Adjusting the volume per atom of SiGe5N8 (R-3m) by varying the strain along [1-100] under uniaxial stress

This section shows how the strain along [1-100] under uniaxial stress needed for a volume per atom of 9.417 Å³ in SiGe5N8 (R-3m) can be found by calculation. We accept a deviation of 0.010 Å³ and use PET-OMAD-S+D3(BJ) in UPET. It should be kept in mind that runs are possible at -3.6, -2.4, -1.2 and 0 % and at no other settings.

The first run, at 0 %, gives 9.481 Å³. The value so far is too high. We know that stretching a crystal usually gives it more volume, so the next setting to try is -2.4 %. It gives 9.351 Å³. A linear estimate from the last two runs places the target near -1.2 %. The closest setting we can use is -1.2 %, and there the result is 9.418 Å³. The value agrees with the target of 9.417 Å³ within the tolerance, which concludes the search after three runs.

Each run mentioned in this section appears in the table below, in chronological order.

| strain (%) | volume per atom (Å³) |
|---|---|
| 0 | 9.481 |
| -2.4 | 9.351 |
| -1.2 | 9.418 |